**Selection of crystals that contain scandium by effective electron mass**

Among 14 crystals that contain scandium, one is sought whose effective electron mass equals 0.439 mₑ, to within 0.030 mₑ. Candidates are calculated one after another with PBEsol, using GPAW 26.7.0.

The band gaps of the candidates are known from previous calculations and are given below.

| candidate | structure | band gap (eV) |
|---|---|---|
| ScTaO4 | C2/m | 3.55 |
| Sc3InO6 | Cm | 3.53 |
| ScAgSe2 | R3m | 0.66 |
| ScAlBi2O6 | P4/mmm | 0.87 |
| La2YScO6 | P4/mmm | 1.84 |
| Ba4Y2ScInSe10 | Cm | 1.34 |
| ScInO3 | R-3c | 1.93 |
| ScAlAs2 | P-4m2 | 0.80 |
| Y3ScO6 | R3 | 4.55 |
| LuScO3 | P3m1 | 3.58 |
| Sr2ScBiO6 | C2/c | 2.00 |
| ScInN2 | Pmmm | 1.11 |
| Sc2Al2GaSb5 | Cm | 0.71 |
| Sc2AlGa4InAs8 | Pm | 0.50 |

Among crystals that contain scandium, previous calculations indicate that a larger band gap generally accompanies a larger effective electron mass. The search is directed accordingly.

The first candidate is ScTaO4, and its effective electron mass comes out at 0.930 mₑ. As the result is too high, ScInN2 is chosen next, its band gap of 1.11 eV being smaller. It produces 0.323 mₑ. Joining the last two results by a straight line indicates a band gap of roughly 1.58 eV for the target. The nearest remaining candidate is Ba4Y2ScInSe10 (1.34 eV), which gives 0.419 mₑ. Accordingly, this is the crystal sought, and no further candidates need to be examined.